Which of the 15 crystals of space group P3m1 that contain sulfur has a lattice parameter a of 3.88 Å? A result within 0.02 Å is accepted, and the lattice parameter a is obtained for each candidate separately from PBEsol calculations in ABINIT 10.8.3.

The following table gives the known mean atomic mass of every candidate.

```
candidate     mean atomic mass (u)
Zn3HgSe2S2                   77.35
CdHgS2                       94.28
Hg2TeS                      140.21
Zn3Hg3SeS5                   86.43
Zn2Pb2TeSe2S                107.85
MgCd5Se4S2                   80.53
Zn2TeS                       72.60
Mg2Cd2SeS3                   56.07
MgZn3SeS3                    49.45
MgCd2S3                      57.55
Cd2TeS                       96.12
Cd2HgS3                      86.93
MgCdSeS                      61.94
Zn3HgSeS3                    71.49
Zn2Hg2TeSe2S                106.19
```

For crystals of space group P3m1 that contain sulfur, earlier results indicate that the lattice parameter a is mostly larger where the mean atomic mass is higher. This trend is used in choosing the next candidate.

Zn3HgSeS3 is calculated first. The result is 3.91 Å.

Since the result exceeds the target, the next candidate should have a lower mean atomic mass. MgCdSeS is chosen (61.94 u), and 4.17 Å is obtained.

The outcome for MgCdSeS moves away from the target, so the mean atomic mass is seen to be an imperfect guide. The search is continued with the remaining candidates. A value above the target calls for a crystal with a lower mean atomic mass. The choice falls on Mg2Cd2SeS3 (56.07 u), which yields 4.12 Å.

This is too high, so a crystal with a lower mean atomic mass is taken next: MgZn3SeS3, whose mean atomic mass is 49.45 u. It gives 3.88 Å.

The search is concluded here, as this crystal gives the required value.